### Finding the biaxial strain in the (0001) plane that gives LiVF3 (R-3) the wanted volume per atom

For LiVF3 (R-3), we search for the biaxial strain in the (0001) plane that gives a volume per atom of 9.543 Å³ within 0.030 Å³, calculating each setting with PBEsol in Quantum ESPRESSO 7.5. Keep in mind that calculations are available only at -4.5, -3, -1.5 and 0 %, so the answer has to be one of these settings.

We start at 0 % and obtain 10.127 Å³. So far the result is too high. Recall that stretching a crystal usually gives it more volume. Following that, we try −1.5 % next and obtain 9.939 Å³.

A straight line through the last two runs reaches the target at about −4.7 %. The nearest available setting is −4.5 %, which gives 9.539 Å³. This is within the tolerance, so the search stops here.

To close, the table shows all runs in the order in which they were made.

```
strain (%),volume per atom (Å³)
0,10.127
-1.5,9.939
-4.5,9.539
```